Finding the pressure that gives Li3BiS3 (R3c) a desired minimum direct gap

The aim here is to find the pressure at which Li3BiS3 (R3c) has a minimum direct gap of 2.31 eV to within 0.02 eV. We address this with PW91 in PySCF 2.15.1. All structures were taken from an earlier relaxation with PBEsol. Runs are available at 0, 5, 10, 15 and 20 GPa and at no other settings.

Beginning at 15 GPa, we find 2.27 eV.
Since the result is too low and one run alone does not show the direction, a second run followed at 5 GPa. It yields 2.46 eV.
The target lies between the results at 5 GPa and 15 GPa, so we ran next at 10 GPa, between the two. It gives 2.31 eV.
This is close enough to 2.31 eV to satisfy the tolerance, and the search stops at this point.